For MnS (NiAs type), we search for the pressure that gives a density of 4.956 g/cm³ within 0.080 g/cm³. The calculations use PBE in VASP. Calculations are possible at 0, 5, 10, 15 and 20 GPa and at no intermediate or further settings.

We start at 0 GPa and obtain 4.478 g/cm³. The value so far is too low. Since pressure raises the density, the next run moves to 5 GPa, which gives 4.991 g/cm³.

This lies within the tolerance of the target, so the search ends. Between the runs, the value of exactly 4.956 g/cm³ corresponds to about 4.66 GPa.